Out of 16 crystals of space group Cm, we want the one with a band gap of 1.435 eV within 0.080 eV. The band gap comes from LDA calculations in CP2K 2026.2, done candidate by candidate. Before these calculations, all structures had been relaxed with PBEsol. Below is the mean atomic mass of each candidate, known before the search starts.

| candidate | mean atomic mass (u) |
|---|---|
| ScAlN2 | 24.99 |
| Y3Al2GaIn2N8 | 45.76 |
| Al2InB3N6 | 23.77 |
| Zn2Al3GaO8 | 29.24 |
| Si5Ge7 | 54.07 |
| Al2GaInP4 | 45.30 |
| Ge3SnTe2Se2 | 93.72 |
| SiSn | 73.40 |
| Mg3Zn5O8 | 32.99 |
| YSc5GaN7 | 34.39 |
| GaInSb2 | 107.02 |
| Al4Co3 | 40.68 |
| Y3AlGaN5 | 43.35 |
| B2PN | 16.65 |
| Mn2CuAsSe4 | 70.53 |
| Zn4CdTe5 | 101.19 |

Earlier results tell us that for crystals of space group Cm, the band gap is mostly smaller when the mean atomic mass is higher. That guides the choice here.

1. We start with Y3Al2GaIn2N8, which gives 1.201 eV.
2. To bring the value up we choose a lower mean atomic mass: YSc5GaN7 has 34.39 u and gives 0.184 eV.
3. This goes against our rule of thumb: YSc5GaN7 took us away from the target. So the mean atomic mass is only a rough guide, and the search goes on. To bring the value up we choose a lower mean atomic mass: B2PN has 16.65 u and gives 1.960 eV.
4. The linear estimate says a mean atomic mass of about 21.89 u. We pick Al2InB3N6, whose mean atomic mass of 23.77 u is the closest available, and obtain 1.927 eV.
5. The result is above the target. We move to a higher mean atomic mass and pick Zn2Al3GaO8 (29.24 u), which gives 2.276 eV.
6. The value for Zn2Al3GaO8 moved the wrong way, which shows that the mean atomic mass is not the whole story. We keep going. To bring the value down we choose a higher mean atomic mass: Mg3Zn5O8 has 32.99 u and gives 1.387 eV.

This is close enough to the target of 1.435 eV, and the search ends with this crystal after six runs.